Finding a set volume per atom among crystals of three elements

Which of 15 crystals of three elements has a volume per atom of 28.120 Å³, within 0.800 Å³? Runs with r2SCAN in VASP 6.6.1 test one candidate at a time. The mean atomic mass is already known for each candidate:

<table>
<tr><th>candidate</th><th>structure</th><th>mean atomic mass (u)</th></tr>
<tr><td>Y3GaN4</td><td>R-3m</td><td>49</td></tr>
<tr><td>Cd5HgS6</td><td>Cm</td><td>80</td></tr>
<tr><td>SrMnSn2</td><td>I4/mmm</td><td>95</td></tr>
<tr><td>AlIn2Ni3</td><td>P-3m1</td><td>72</td></tr>
<tr><td>Nb2WMo</td><td>P2/m</td><td>116</td></tr>
<tr><td>ZrHfN2</td><td>R-3m</td><td>74</td></tr>
<tr><td>Pb3Se2S</td><td>Immm</td><td>135</td></tr>
<tr><td>Y3CrO6</td><td>P-62m</td><td>41</td></tr>
<tr><td>AlBO3</td><td>R-3c</td><td>17</td></tr>
<tr><td>VMoO5</td><td>P4/n</td><td>32</td></tr>
<tr><td>B3SbN4</td><td>P-43m</td><td>26</td></tr>
<tr><td>Hg5Te4Se</td><td>I4/mmm</td><td>159</td></tr>
<tr><td>MgScB4</td><td>Immm</td><td>19</td></tr>
<tr><td>Al2CdSe4</td><td>spinel</td><td>69</td></tr>
<tr><td>In4Ag3Sn</td><td>P4mm</td><td>113</td></tr>
</table>

Earlier data on crystals of three elements: mean atomic mass and volume per atom mostly rise together. So a higher mean atomic mass points to a larger volume per atom. This guides the selection.

First candidate: Nb2WMo. Its volume per atom comes out at 16.725 Å³.

Too low. So the next candidate has a higher mean atomic mass. This is Hg5Te4Se, at 159 u. Result: 27.558 Å³.

The result is within the tolerance. This crystal is the answer. The search took two runs.